Crystals that contain arsenic: locating a target mean nearest-neighbour distance

The task is to find a crystal with a mean nearest-neighbour distance of 2.364 Å, within 0.010 Å, among 12 crystals that contain arsenic. The mean nearest-neighbour distance of each candidate is computed separately with LDA in GPAW. The mean atomic mass is already known for each candidate:

| candidate | mean atomic mass (u) |
|---|---|
| Al2InAs3 (P3m1) | 65.6 |
| SbAsTe2S (R3m) | 96.8 |
| Al2Ga2AsP3 (Cm) | 45.2 |
| In3As2N (Imm2) | 84.7 |
| BaZn2As2 (Pnma) | 83.6 |
| Ga4As3P (P3m1) | 66.8 |
| AlInAs2 (P3m1) | 72.9 |
| Al5In3As8 (Amm2) | 67.4 |
| CdAs2O6 (P-31m) | 39.8 |
| Al2In4B2Sb7As (Amm2) | 91.4 |
| GaInBiAs (P3m1) | 117.1 |
| Al4Bi2SbAs (P-42m) | 90.3 |

For crystals that contain arsenic, earlier results indicate that the mean nearest-neighbour distance is mostly larger where the mean atomic mass is higher. The choice of candidates follows this trend.

1. Start with AlInAs2. The result is 2.481 Å.
2. This result is too high. A crystal with a lower mean atomic mass is tried next. That is Ga4As3P, with a mean atomic mass of 66.8 u. It gives 2.404 Å.
3. The line through the two most recent results reaches the target near a mean atomic mass of 63.6 u. We take Al2InAs3 (65.6 u) and obtain 2.460 Å.
4. Contrary to the expected trend, Al2InAs3 lies further from the target. The mean atomic mass alone does not decide the outcome, and we proceed. Since the value is too high, the next candidate should have a lower mean atomic mass. We take Al2Ga2AsP3, with 45.2 u, which gives 2.360 Å.

This is the required crystal. The search took four runs.